On the pressure required for a given mean nearest-neighbour distance of ScP (rock salt)

At which pressure does the mean nearest-neighbour distance of ScP (rock salt) come to 2.6238 Å, within 0.0050 Å? Calculations with r2SCAN, carried out in the unnamed plane-wave code, are used to answer this. The settings for which runs can be made are limited to 0, 4, 8 and 16 GPa. Values between or beyond these cannot be calculated.

At 0 GPa, the first calculation yields 2.6591 Å.

The current value is too high. It is known that pressure usually brings the atoms closer together, so the search continues with 4 GPa, which yields 2.6269 Å.

The result agrees with the target of 2.6238 Å within the tolerance, so the search is complete after two runs.